Task: find which of 13 crystals that contain tantalum has a formation energy of -0.407 eV/atom within 0.040 eV/atom, calculating the formation energy with PET-OMat-S in UPET for one candidate at a time.

Earlier calculations give the mean nearest-neighbour distance of each candidate:

| candidate | structure | mean nearest-neighbour distance (Å) |
|---|---|---|
| TiTa2C3 | C2/m | 2.192 |
| TaNbVN3 | P-6 | 2.059 |
| Ta2PtWSi2Ge2 | Pm | 2.556 |
| TaSiC | P3_212 | 2.309 |
| ScTaFeCo | P4mm | 2.640 |
| TaV2C2 | P6_3/mmc | 2.071 |
| TaAl2Ag | I4/mmm | 2.847 |
| Ta4GeC3 | P-43m | 2.164 |
| Ta2SN | Amm2 | 2.176 |
| Ta3Al3C5 | P6_3/mmc | 2.086 |
| TaCuN2 | R-3m | 1.921 |
| Ta4NbC5 | R-3m | 2.233 |
| ZrTaNbGa9 | Cm | 2.710 |

The choice is guided by earlier results for crystals that contain tantalum: a larger mean nearest-neighbour distance mostly means a higher formation energy. First: Ta4GeC3, giving 0.110 eV/atom. Too high. Next is TaCuN2, whose mean nearest-neighbour distance is smaller (1.921 Å). Result: -0.601 eV/atom. A linear estimate places the target near a mean nearest-neighbour distance of 1.987 Å. Of the remaining candidates, TaNbVN3 (2.059 Å) is closest and yields -1.017 eV/atom. TaNbVN3 moves away from the target, so mean nearest-neighbour distance is not the only factor. Continuing. Since the value is too low, the next candidate should have a larger mean nearest-neighbour distance. We chose Ta3Al3C5, with 2.086 Å, and found -0.331 eV/atom. To come down, the search turns to a smaller mean nearest-neighbour distance: TaV2C2 (mean nearest-neighbour distance 2.071 Å) yields -0.424 eV/atom. This is the crystal sought. The search took five runs.